Dependence of the lattice parameter a of ZrTiS4 (P-4m2) on the pressure

Calculations with PBEsol, performed in GPAW 26.7.0, are used to find the pressure at which ZrTiS4 (P-4m2) has a lattice parameter a of 4.246 Å, allowing a deviation of 0.004 Å. Calculations are available only at the settings 0, 2, 4, 6 and 8 GPa.

The first run, at 4 GPa, gives 4.223 Å. It is established that pressure usually shortens the lattice parameters. Since the value so far is too low, the search moved to 2 GPa, where the calculation gave 4.246 Å. This is close enough to the target of 4.246 Å, and the search stops.